We search 11 crystals of space group P-3m1 that contain carbon for one whose volume per atom equals 8.89 Å³ within 0.30 Å³. Each candidate in turn gets a calculation with r2SCAN in the unnamed code. The following table shows the mean atomic mass, known in advance for every candidate.

```json
[
  {"candidate": "Ti2C3", "mean atomic mass (u)": 26.4},
  {"candidate": "Ga2C3", "mean atomic mass (u)": 35.1},
  {"candidate": "Be3C2", "mean atomic mass (u)": 10.2},
  {"candidate": "SiC2", "mean atomic mass (u)": 17.4},
  {"candidate": "Y2CF2", "mean atomic mass (u)": 45.6},
  {"candidate": "Cd3C2", "mean atomic mass (u)": 72.3},
  {"candidate": "Si2C", "mean atomic mass (u)": 22.7},
  {"candidate": "Ti3C2", "mean atomic mass (u)": 33.5},
  {"candidate": "W2Se2C", "mean atomic mass (u)": 107.5},
  {"candidate": "Be2C3", "mean atomic mass (u)": 10.8},
  {"candidate": "Os2C3", "mean atomic mass (u)": 83.3}
]
```

Earlier results for crystals of space group P-3m1 that contain carbon guide the search. In these crystals, the volume per atom is mostly larger when the mean atomic mass is higher. For Be2C3, the first candidate, the calculated volume per atom is 7.25 Å³. Too low, so we pick a crystal with a higher mean atomic mass, namely Ti2C3 at 26.4 u. It yields 9.04 Å³. This crystal is therefore the one the search looks for.